# Searching crystals that contain zirconium for a crystal with a given density

The task is to find which of 9 crystals that contain zirconium has a density of 6.15 g/cm³, within 0.20 g/cm³. The density is calculated for one candidate at a time with PBE in VASP.

Each candidate's mean atomic mass is available in advance and appears in the table below.

| candidate | structure | mean atomic mass (u) |
|---|---|---|
| SrCaZr2O6 | Fm-3m | 40.6 |
| ZrRuN2 | P-6m2 | 55.1 |
| ZrHfCN | Cm | 73.9 |
| Zr3HfN4 | P-3m1 | 63.5 |
| KLiZrN2 | P-4m2 | 33.1 |
| ZrHfSi4 | Amm2 | 63.7 |
| ZrSi4GeN8 | P1 | 27.7 |
| ZrSiPb2O6 | Amm2 | 63.0 |
| ZrHfS4 | P-4m2 | 66.3 |

The choice of candidate follows a trend from earlier results for crystals that contain zirconium: where the mean atomic mass is higher, the density is mostly higher as well. The first candidate is KLiZrN2, with a density of 3.07 g/cm³. The result is too low, so the next candidate has a higher mean atomic mass: ZrRuN2, with 55.1 u. It gives 8.20 g/cm³. The result is too high, so the next candidate has a lower mean atomic mass: SrCaZr2O6, with 40.6 u. It gives 4.70 g/cm³. Result of the search: no match. Over three runs, the computed values together with the search rule have placed the expected mean atomic mass between 40.6 u and 55.1 u, and no untried candidate is in that range. The closest value obtained is 4.70 g/cm³ for SrCaZr2O6.